Question: at which biaxial strain in the (10-10) plane does Be (hcp) reach a density of 1.932 g/cm³, to within 0.005 g/cm³? The answer comes from r2SCAN calculations run in the unnamed plane-wave code. We only have calculations at -1.5, -0.75, 0, +0.75 and +1.5 %, so those are the settings to choose from.

The search begins at -1.5 %, with a result of 1.946 g/cm³. So far the result is too high. We know that stretching a crystal usually lowers its density, so the search moves to -0.75 %. That run gives 1.920 g/cm³. The search ends without a match. The target of 1.932 g/cm³ falls between the results for -1.5 % and -0.75 %, two neighbouring settings, and neither comes close enough. The nearest is -0.75 % at 1.920 g/cm³, and a linear estimate puts the target at about -1.10 %.